Which biaxial strain in the (100) plane gives ScVSiGe (Pmc2_1) a mean nearest-neighbour distance of 2.513 Å, within 0.001 Å? This is determined with PBEsol in GPAW. Calculations can be run at -2.4, -1.6, -0.8 and 0 % only.

The search starts at 0 %, with a result of 2.518 Å. So far the result is too high, and because stretching a crystal usually moves its atoms apart, the search moves to -0.8 %: 2.513 Å. This is within the tolerance. The search is complete after two runs.